Which of 15 crystals of space group Cm that contain nitrogen reaches a band gap of 1.497 eV, to within 0.070 eV? Candidates are calculated in turn with PBE in Quantum ESPRESSO. The calculations rest on structures relaxed earlier with PBEsol.

Each candidate comes with a known mean atomic mass, listed here.

| candidate | mean atomic mass (u) |
|---|---|
| AlGaAsN | 46.4 |
| Sc4AlGaIn2N8 | 38.6 |
| Y2Sc2AlN5 | 36.5 |
| Y2Sc2InN5 | 45.3 |
| Sc4AlGaN6 | 30.0 |
| YAl2Ga2InN6 | 40.1 |
| Hf2Ti2NbN5 | 61.6 |
| ZrTiN2O | 36.6 |
| Y2Sc2GaN5 | 40.7 |
| Zr3Nb3CN5 | 52.9 |
| TiWCN | 64.4 |
| Sc2AlInN4 | 36.0 |
| Al4GaBN6 | 22.7 |
| Al2GaIn3N6 | 46.0 |
| Sc2GaN3 | 33.6 |

Among crystals of space group Cm that contain nitrogen, a higher mean atomic mass mostly goes with a smaller band gap, according to earlier results. The search uses this trend to pick the next candidate.

First, ZrTiN2O is calculated, giving a band gap of 1.261 eV.

A value that is too low calls for a lower mean atomic mass, so Sc2GaN3, whose mean atomic mass is 33.6 u, is calculated next, giving 1.514 eV.

The search therefore ends here, with this crystal as the one sought.